Which of 13 crystals that contain oxygen has a density of 3.53 g/cm³, within 0.20 g/cm³? Candidates are calculated one by one with LDA in VASP.

Known mean atomic mass for each candidate:

```
candidate           mean atomic mass (u)
Sc2Si2O7 (C2/m)                     23.5
IrO2 (Pa-3)                         74.7
BaSrZn2S2O2 (Amm2)                  56.5
MgCdSn2O4 (P4mm)                    54.8
TaInO4 (P2/c)                       60.0
BaSrZnWO6 (F-43m)                   57.0
ZrHfPb2O6 (Pmm2)                    78.0
CuPdSeO (R3m)                       66.2
SiSnPbO6 (P2)                       50.0
ZrTiGe2O6 (I4mm)                    38.0
HfSi3O8 (P3m1)                      32.6
Li2CuO2 (C2/c)                      21.9
ZrGe2SnO6 (P4/mmm)                  45.1
```

Guide for the selection: in earlier results for crystals that contain oxygen, mean atomic masses and densities mostly rise together.

Run 1, ZrHfPb2O6: 9.33 g/cm³.

This is too high, so a crystal with a lower mean atomic mass comes next: ZrGe2SnO6, whose mean atomic mass is 45.1 u. It gives 5.76 g/cm³.

From a linear estimate, the target lies at a mean atomic mass of about 24.5 u. Sc2Si2O7 has 23.5 u and yields 3.47 g/cm³.

That matches the target of 3.53 g/cm³, so this crystal is the answer. Search closed after three runs.